The aim is to find, among 11 crystals that contain molybdenum, one with a shear modulus of 21.80 GPa, to within 0.80 GPa. The shear modulus is calculated with rVV10 in the unnamed plane-wave code, one candidate at a time. Earlier calculations give the following formation energy for each candidate.

| candidate | structure | formation energy (eV/atom) |
|---|---|---|
| Mo2Te3Se | P3m1 | -0.265 |
| MoSe2 | CdI2 type | -0.372 |
| W3MoSe2S6 | P3m1 | -0.807 |
| MoSnS4 | P2/m | -0.538 |
| WMo3S8 | P-6m2 | -0.952 |
| Mo4Te3Se3S2 | P3m1 | -0.487 |
| ZnMoO4 | C2/c | -1.937 |
| MoO3 | P2_1/m | -2.086 |
| W2MoO6 | P3m1 | -2.017 |
| MoAsBr | P-6m2 | -0.030 |
| MoTe2 | R3m | -0.177 |

Earlier results suggest that, within crystals that contain molybdenum, the shear modulus is mostly lower where the formation energy is higher. This informs the next choice.

A first calculation, for W2MoO6, gives 60.85 GPa.

Above target. Next is MoAsBr, whose formation energy is higher, at -0.030 eV/atom. It returns 17.29 GPa.

By a linear estimate, the target corresponds to a formation energy of about -0.236 eV/atom. Of the remaining candidates, Mo2Te3Se is closest at -0.265 eV/atom. Its result is 27.41 GPa.

A straight line through the last two results puts the target at a formation energy of about -0.135 eV/atom. Of those left, MoTe2 comes nearest (-0.177 eV/atom) and gives 24.44 GPa.

Search closed without a match. On the results so far and the rule guiding the search, the wanted crystal should have a formation energy between -0.177 eV/atom and -0.030 eV/atom, but none of the untried candidates falls within that range. The nearest result was that of MoTe2, at 24.44 GPa.